We seek the share of Sn replaced by Al that brings the mean nearest-neighbour distance of TiWSn4 (Fdd2) to 2.70 Å, within 0.01 Å, using PBEsol calculations in VASP 6.6.1. Given: calculations can be carried out at 0, 25, 50, 75 and 100 % and at no intermediate or further setting.

At 0 %, the first run gives 2.81 Å. Since the first run already sat at an end of the range and came out too high, every remaining candidate lies on one side of it. Next: 25 %. Result: 2.75 Å.

Estimate (straight line, last two runs): 46 %. Available setting closest to it: 50 %, with 2.70 Å. The target is 2.70 Å, and this result is within the tolerance. Total: three runs.

Table of runs, in the order performed:

```
share replaced (%)  mean nearest-neighbour distance (Å)
0                                                  2.81
25                                                 2.75
50                                                 2.70
```